# Screening crystals that contain selenium for a wanted effective hole mass

Goal: among 8 crystals that contain selenium, find one with an effective hole mass of 0.21 mₑ (tolerance 0.02 mₑ). Each candidate is calculated separately in the unnamed code at the r2SCAN+rVV10 level. Structures used here were first relaxed at the PBE+D3(BJ) level. Each candidate already has a calculated minimum direct gap. These are:

```
candidate        minimum direct gap (eV)
SnSeS (C2/m)                       1.246
Ga2TeSe (P-6m2)                    0.475
Ga4TeSe3 (P3m1)                    0.863
In4TeSe2S (Cm)                     0.623
Ga6TeSe3S2 (Cm)                    1.313
W2Mo2SeS7 (Pm)                     1.485
InSe (P-6m2)                       0.684
W2SeS3 (Cm)                        1.665
```

Choice of candidate uses a trend from earlier results: among crystals that contain selenium, those with a larger minimum direct gap mostly have a larger effective hole mass. First candidate: In4TeSe2S, with an effective hole mass of 0.18 mₑ. The result is below target. Next comes InSe, whose minimum direct gap is larger at 0.684 eV, and it gives 0.18 mₑ. To bring the value up, Ga4TeSe3 is chosen (minimum direct gap 0.863 eV, larger). Result: 0.22 mₑ. Search ends at Ga4TeSe3, which gives 0.22 mₑ.